## Screening crystals that contain iron for a target net spin moment per atom

Target: a net spin moment per atom of 1.4 μB, within 0.1 μB, among 15 crystals that contain iron. Each candidate is calculated with LAK in VASP 6.6.1, one after the other. The crystal structures were relaxed beforehand with a different method, r2SCAN. The following table lists the density of states near the Fermi level for each candidate, taken from earlier calculations.

\begin{tabular}{lrr}
\hline
candidate & structure & DOS within 0.2 eV of the Fermi level (states/eV per atom) \\
\hline
Sc2Zn4FeGe2 & I4/mmm & 0.335 \\
SrYFe2O5 & P4/mmm & 0.147 \\
SrTiFe2O6 & P4/mmm & 0.300 \\
BaHfFe2O6 & P4/mmm & 0.299 \\
FeNiPt2 & P3m1 & 0.963 \\
AlInFe4B4 & Cmmm & 0.244 \\
Fe2Sb & P4/nmm & 0.451 \\
CrAl2FeCo4 & R-3m & 0.576 \\
FeRuBi2O6 & C2/m & 0.268 \\
FeRuSb2O6 & Cm & 0.187 \\
ThFe2 & I4/mmm & 1.004 \\
BiFeO3 & cubic perovskite & 0.307 \\
Fe2B & I4/mcm & 0.439 \\
BaYFe2O5 & P4/mmm & 0.129 \\
MnFeBi2O6 & R-3 & 0.303 \\
\hline
\end{tabular}

In crystals that contain iron, the net spin moment per atom is mostly larger when the density of states near the Fermi level is higher, as earlier results show. The search uses this trend to pick candidates.

The search starts with FeRuSb2O6, which gives 0.6 μB. Too low. The next candidate, CrAl2FeCo4, has a higher density of states near the Fermi level of 0.576 states/eV per atom and gives 1.0 μB. The last two results define a straight line that meets the target at a density of states near the Fermi level of about 0.965 states/eV per atom. The nearest remaining candidate, FeNiPt2 at 0.963 states/eV per atom, yields 1.1 μB. With the value too low, ThFe2 follows, with a higher density of states near the Fermi level of 1.004 states/eV per atom. It yields 1.4 μB. This crystal is the one that was looked for, and the search ends after four runs.